The aim is to find the biaxial strain in the (001) plane at which the maximum atomic spin moment of RbMnSb (P4/nmm) reaches 3.80 μB, within 0.01 μB. This is determined by calculations with PBEsol in VASP 6.6.1. Calculations can be carried out only at the following settings: -1.5, 0, +1.5 and +3 %.

The initial run is made at -1.5 % and gives 3.73 μB. The value from the first run was too low, and that run already used an extreme setting. So the search can only go one way. 0 % comes next and gives 3.77 μB. A straight line through the last two runs reaches the target at about +1.1 %. The nearest available setting, +1.5 %, gives 3.80 μB. As this is within the tolerance of the target value, no further runs were made. The search required three runs.